Search over 12 crystals that contain strontium for an effective electron mass of 0.41 mₑ, within 0.03 mₑ. One LDA calculation per candidate, run in SIESTA. The crystal structures had been relaxed with r2SCAN before these calculations. The candidates and their minimum direct gaps, as found in earlier calculations, are as follows.

```
candidate   structure  minimum direct gap (eV)
BaSrHf2O6      P4/mmm                     3.76
SrZrO3           Pnma                     3.62
BaSrHfSnO6       Pmmm                     3.36
SrCaC2O6       Pmc2_1                     4.69
Sr2HfTiO6        Amm2                     3.04
Sr2HfPbO6       Fm-3m                     2.39
SrHfAl2O6         R32                     3.75
BaSrZr2O6        Imm2                     3.42
Sr2ScNbO6      P4/mmm                     0.86
BaSrZr2O6      P4/mmm                     3.38
Ba2Sr2P2O      I4/mmm                     0.60
SrGa2Se4         Cccm                     1.95
```

Earlier results for crystals that contain strontium show that those with a larger minimum direct gap mostly have a larger effective electron mass. This guides the choice of the next candidate.

1. Run 1, SrZrO3: 0.66 mₑ.
2. Too high, so a crystal with a smaller minimum direct gap is next: Sr2HfTiO6 (minimum direct gap 3.04 eV). It gives 2.45 mₑ.
3. The result for Sr2HfTiO6 moved away from the target, against the rule of thumb. Minimum direct gap is not all that counts. The search continues. To bring the value down, Ba2Sr2P2O is chosen for its smaller minimum direct gap (0.60 eV). Result: 0.19 mₑ.
4. A linear estimate puts the target at a minimum direct gap of about 0.84 eV. Sr2ScNbO6 comes nearest with 0.86 eV and yields 0.41 mₑ.

This crystal is the one that was looked for, and the search ends.